Search over strain along [0001] under uniaxial stress for a target transverse strain in MnCO3 (R-3c)

At which strain along [0001] under uniaxial stress does the transverse strain of MnCO3 (R-3c) come to -0.33 %, within 0.05 %? We answer this with PBEsol runs in VASP 6.6.1. The only settings we can calculate are -2, -1, +1 and +2 %.

First run at -2 %: 0.48 %. The value so far is too high. Since a crystal that is stretched in one direction usually shrinks across it, the next run moves to +1 %, which gives -0.25 %. The value moves toward the target but does not reach it, so we go further to +2 %: -0.48 %. The search ends here without a setting that fits. Results for +1 % and +2 % lie on either side of -0.33 %, and neither is close enough. Of the two, +1 % is closest, giving -0.25 %. Interpolating linearly between them gives about +1.3 %.

All runs so far appear here in order:

| strain (%) | transverse strain (%) |
|---|---|
| -2 | 0.48 |
| 1 | -0.25 |
| 2 | -0.48 |